Among 13 crystals of three elements, I look for a c-axis lattice thermal conductivity at 300 K of 23.04 W/(m K) within 1.00 W/(m K). Each candidate is calculated in turn with PET-OMAD-S in UPET 0.3.1. From earlier calculations, I have the following values of Debye temperature for the candidates.

```json
[
  {"candidate": "ZnCO3", "structure": "R-3c", "elastic Debye temperature (K)": 569.92},
  {"candidate": "CaTa2O6", "structure": "P-31m", "elastic Debye temperature (K)": 383.46},
  {"candidate": "AlIn4Sb5", "structure": "R3m", "elastic Debye temperature (K)": 205.25},
  {"candidate": "KLiTe", "structure": "P4/nmm", "elastic Debye temperature (K)": 205.68},
  {"candidate": "KBiS2", "structure": "R-3m", "elastic Debye temperature (K)": 247.47},
  {"candidate": "Ga3AsP2", "structure": "P3m1", "elastic Debye temperature (K)": 365.19},
  {"candidate": "YTlTe2", "structure": "R-3m", "elastic Debye temperature (K)": 176.59},
  {"candidate": "CaCd2As2", "structure": "P-3m1", "elastic Debye temperature (K)": 259.83},
  {"candidate": "Ga2In5P7", "structure": "R3m", "elastic Debye temperature (K)": 309.15},
  {"candidate": "Ca2MgS3", "structure": "P-3m1", "elastic Debye temperature (K)": 468.02},
  {"candidate": "ScInN2", "structure": "P-4m2", "elastic Debye temperature (K)": 390.54},
  {"candidate": "Ba2PCl", "structure": "R-3m", "elastic Debye temperature (K)": 199.15},
  {"candidate": "RbLuTe2", "structure": "R-3m", "elastic Debye temperature (K)": 159.47}
]
```

Earlier results for crystals of three elements show that those with a higher Debye temperature mostly have a higher c-axis lattice thermal conductivity at 300 K. I use this trend to guide the choice of the next candidate.

For the first candidate, AlIn4Sb5, the calculation gives 6.98 W/(m K). Since the value is too low, the next candidate should have a higher Debye temperature. I take Ga3AsP2 (365.19 K), which yields 28.94 W/(m K). A straight line through the last two results puts the target at a Debye temperature of about 322.22 K. Of the remaining candidates, Ga2In5P7 (309.15 K) comes closest and gives 23.27 W/(m K). I therefore take this crystal as the one I was looking for, since its result meets the target within the tolerance. In total I made three runs.